## Which pressure gives Sn (I4_1/amd) the wanted volume per atom

At which pressure does Sn (I4_1/amd) have a volume per atom of 26.8 Å³, within 0.1 Å³? The calculations below, done with PET-MAD-S 1.6 in UPET, answer this. Runs are possible only at 0, 1.5, 3 and 4.5 GPa.

The first run, at 0 GPa, gives 27.6 Å³. The value so far is too high. Since pressure lowers the volume per atom, the next run was 3 GPa, which gave 26.1 Å³. The linear estimate from the last two runs is about 1.6 GPa. The closest setting available is 1.5 GPa, giving 26.8 Å³. That is within the tolerance of the target, so the search ends here.